The task is to pick out, among 8 crystals of space group Cm that contain carbon, one with a band gap of 1.39 eV, within 0.04 eV. Each candidate is calculated in turn with PBE in SIESTA 5.4.2. These calculations started from structures already relaxed with PBEsol. Each candidate comes with a known mean atomic mass, collected in the table below.

\begin{tabular}{lr}
\hline
candidate & mean atomic mass (u) \\
\hline
Hf3Ta3BC5 & 95.77 \\
Si5SnC6 & 27.60 \\
Si2GeC & 35.20 \\
Si5GeC6 & 23.76 \\
ZrTa5Si3C3 & 93.02 \\
Ta3Nb3CN5 & 75.30 \\
Si5PbC6 & 34.97 \\
Si8SnC3 & 31.62 \\
\hline
\end{tabular}

The choice is guided by a trend seen in earlier results for crystals of space group Cm that contain carbon: those with a higher mean atomic mass mostly have a smaller band gap. To start with, ZrTa5Si3C3 is calculated and gives 0.00 eV. The value lies below the target. A lower mean atomic mass is needed, and Si5GeC6, with 23.76 u, gives 1.36 eV. The result sits close enough to the target to settle the matter, and the search ends with this crystal after two runs.